Search over 8 crystals of space group Pmm2 that contain nitrogen for a mean nearest-neighbour distance of 2.600 Å, to within 0.005 Å. Calculations: SCAN in VASP 6.6.1, one crystal at a time.

Known mean atomic mass for all candidates:

<table>
<tr><th>candidate</th><th>mean atomic mass (u)</th></tr>
<tr><td>AlGaSbN</td><td>58</td></tr>
<tr><td>AlGaAsN</td><td>46</td></tr>
<tr><td>TaNb3N4</td><td>64</td></tr>
<tr><td>NbMoCN</td><td>54</td></tr>
<tr><td>NbVN2</td><td>43</td></tr>
<tr><td>AlGaPN</td><td>35</td></tr>
<tr><td>BaCaIN</td><td>80</td></tr>
<tr><td>TaVN2</td><td>65</td></tr>
</table>

In earlier results for crystals of space group Pmm2 that contain nitrogen, a larger mean nearest-neighbour distance was mostly found together with a higher mean atomic mass. This steers the choice.

1. Started with NbVN2. Its mean nearest-neighbour distance comes out at 2.131 Å.
2. Going to a higher mean atomic mass because the value is too low: BaCaIN, mean atomic mass 80 u, result 2.599 Å.

This is the crystal sought (target 2.600 Å). Search stopped after two runs.